This search looked among 11 crystals of three elements for one with an effective hole mass of 0.240 mₑ, within 0.050 mₑ, calculating one candidate after another with PBEsol in ABINIT 10.8.3. Each candidate's minimum direct gap, known from previous calculations, is shown in the table below.

| candidate | minimum direct gap (eV) |
|---|---|
| SiSnS4 (I-4) | 2.2 |
| LiInO2 (I4_1/amd) | 2.5 |
| In4SeS3 (Pm) | 1.3 |
| YAl5N6 (P4/mmm) | 0.5 |
| HfNiGe (half-Heusler) | 1.2 |
| MgZn2S3 (P3m1) | 2.3 |
| GaInO3 (R3c) | 1.8 |
| Ga6AsN5 (P31m) | 1.0 |
| Ga3AsP2 (P3m1) | 1.2 |
| LiNbO3 (R-3c) | 2.7 |
| GaBP2 (R3m) | 1.2 |

Previous results for crystals of three elements indicated that the effective hole mass mostly rose with the minimum direct gap, those with a larger minimum direct gap having a larger effective hole mass. The search followed this.

1. The calculation for GaInO3, taken first, gave 1.525 mₑ.
2. Being too high, the result pointed to a smaller minimum direct gap. YAl5N6 (0.5 eV) was calculated next and gave 0.218 mₑ.

This was the crystal that was sought, and the search stopped after two runs.